Screening crystals that contain silicon by their band gap

Here we search 10 crystals that contain silicon for one with a band gap of 5.735 eV, accepting a deviation of 0.200 eV. The calculations, made one candidate at a time, use PBE+D3(BJ) in Quantum ESPRESSO 7.5. These calculations start from crystal structures that had been relaxed with PBEsol.

For every candidate the mean atomic mass is already known, as listed in the following table.

| candidate | mean atomic mass (u) |
|---|---|
| SiGe2As4CO2 (P1) | 52 |
| InSi (I-4m2) | 71 |
| Mg2SiGeO6 (Cm) | 25 |
| SiO2 (Pccn) | 20 |
| Si4Ge3C (Amm2) | 43 |
| SiO2 (P1) | 20 |
| SiS2 (P3_221) | 31 |
| SiSe2 (P3_221) | 62 |
| Si2N2O (Cmc2_1) | 20 |
| Si3Ge3N8 (P-6) | 30 |

Among crystals that contain silicon, a higher mean atomic mass has mostly gone together with a smaller band gap in earlier results. This helps us decide which candidate to try next.

For the first run we choose SiS2, and obtain 2.294 eV. This is too low, so we next choose a crystal with a lower mean atomic mass: SiO2 (Pccn), whose mean atomic mass is 20 u. It gives 5.657 eV. This crystal therefore meets the target of 5.735 eV, and the search is complete. It took two runs.